## Searching single layers for a target effective hole mass

The search is for a crystal among 11 single layers whose effective hole mass is 0.4 mₑ, within 0.1 mₑ. Candidates are calculated one at a time with rVV10 in the unnamed plane-wave code.

For each candidate the minimum direct gap is already known from earlier work of this kind and appears in the table that follows.

| candidate | minimum direct gap (eV) |
|---|---|
| ZrHf2Se4S2 | 1.4 |
| ZnPbO2 | 3.0 |
| SnBiSbTe4 | 0.8 |
| GeSnF4 | 4.1 |
| WMoTe4 | 1.0 |
| ScInTe3 | 0.6 |
| Sn2O3 | 2.1 |
| ScSiSe3 | 1.4 |
| Bi3SbTe6 | 1.1 |
| Ge3As2P | 1.4 |
| Al2Se5 | 1.5 |

The choice of candidates rests on earlier results for single layers: in these, a larger minimum direct gap usually comes with a larger effective hole mass. For Al2Se5, the first candidate, the calculated effective hole mass is 1.9 mₑ. Too high a result calls for a smaller minimum direct gap. The choice falls on ScInTe3, whose minimum direct gap is 0.6 eV, and it gives 0.2 mₑ. A linear estimate from the last two results places the target near a minimum direct gap of 0.7 eV. The closest remaining candidate is SnBiSbTe4, at 0.8 eV, which yields 0.2 mₑ. This is too low, so a crystal with a larger minimum direct gap comes next: Bi3SbTe6, with a minimum direct gap of 1.1 eV. It gives 0.5 mₑ. After four runs, Bi3SbTe6 is found to meet the target, with 0.5 mₑ.